### Screening crystals that contain niobium for a specified density of states near the Fermi level

Using LDA in Quantum ESPRESSO 7.5, we calculate the density of states near the Fermi level of 16 crystals that contain niobium one after the other until one reaches 0.38 states/eV per atom within 0.02 states/eV per atom.

For each candidate, the volume per atom is already known from previous calculations. The table collects these values.

```json
[
  {"candidate": "TaNbCN", "structure": "R3m", "volume per atom (Å³)": 10.63},
  {"candidate": "NbWO4", "structure": "Cmmm", "volume per atom (Å³)": 11.11},
  {"candidate": "NbP", "structure": "rock salt", "volume per atom (Å³)": 15.56},
  {"candidate": "Nb4N3", "structure": "I4/mmm", "volume per atom (Å³)": 11.46},
  {"candidate": "TiNbRu4", "structure": "F-43m", "volume per atom (Å³)": 14.71},
  {"candidate": "NbAlN2", "structure": "P-3m1", "volume per atom (Å³)": 9.38},
  {"candidate": "TiNbSe", "structure": "P4/nmm", "volume per atom (Å³)": 17.26},
  {"candidate": "NbMo3", "structure": "Cmmm", "volume per atom (Å³)": 15.50},
  {"candidate": "NbAlCo2", "structure": "P4/mmm", "volume per atom (Å³)": 12.09},
  {"candidate": "TiNb2WC4", "structure": "P3m1", "volume per atom (Å³)": 12.09},
  {"candidate": "TaNb3C2N2", "structure": "Cm", "volume per atom (Å³)": 12.33},
  {"candidate": "TaNbVN3", "structure": "P3m1", "volume per atom (Å³)": 9.76},
  {"candidate": "KNbSe3", "structure": "cubic perovskite", "volume per atom (Å³)": 25.06},
  {"candidate": "NbAl2Ir", "structure": "P4/mmm", "volume per atom (Å³)": 14.73},
  {"candidate": "TaNbC2", "structure": "P4/mmm", "volume per atom (Å³)": 10.80},
  {"candidate": "NbMo", "structure": "I4_1/amd", "volume per atom (Å³)": 15.96}
]
```

Earlier calculations on crystals that contain niobium reveal a trend: the crystals with a larger volume per atom mostly show a higher density of states near the Fermi level as well. The search follows this trend. A first calculation, for TaNb3C2N2, returns 0.43 states/eV per atom. We are above the target and move to Nb4N3, whose volume per atom of 11.46 Å³ is smaller. This gives 0.39 states/eV per atom. The result meets the target of 0.38 states/eV per atom, so this crystal is the one sought.